At what pressure does Ti2In3Au3 (Amm2) reach a lattice parameter a of 4.6721 Å, to within 0.0030 Å? Calculations with MACE-MPA-0 in MACE can settle this. You can't pick an arbitrary value here. Runs are possible only at 0, 1.5, 3, 4.5 and 6 GPa.

I started at 0 GPa, which gives 4.7257 Å.

The value so far is too high. Since pressure usually shortens the lattice parameters, the next setting to try is 3 GPa, and that gives 4.6977 Å.

From the last two results, a straight line hits the target at roughly 5.7 GPa. The nearest setting, 6 GPa, gives 4.6727 Å.

That is within the tolerance, so the search stops here.